Suppose we need the volume per atom of ZrHfSiGeO8 (I-4m2) to be 12.081 Å³, within 0.030 Å³. We find the biaxial strain in the (001) plane that achieves this by calculating with PBE in CP2K at one setting after another. Keep in mind that the search is limited to the settings 0, +1.2, +2.4 and +3.6 %, because runs can only be carried out at these.

To start, we try 0 %, which gives 11.473 Å³. The result so far is too low. Since stretching a crystal usually gives it more volume, the next setting should lie on the side that corrects this, so we ran +2.4 %, which gave 11.863 Å³. The last two runs define a straight line, and it meets the target at about +3.7 %. Since +3.6 % is the nearest setting we can use, we run there and find 12.068 Å³. The value is within the tolerance, which completes the search after three runs.

To see the runs side by side, the table below gives each of them in the order it was carried out.

| strain (%) | volume per atom (Å³) |
|---|---|
| 0 | 11.473 |
| 2.4 | 11.863 |
| 3.6 | 12.068 |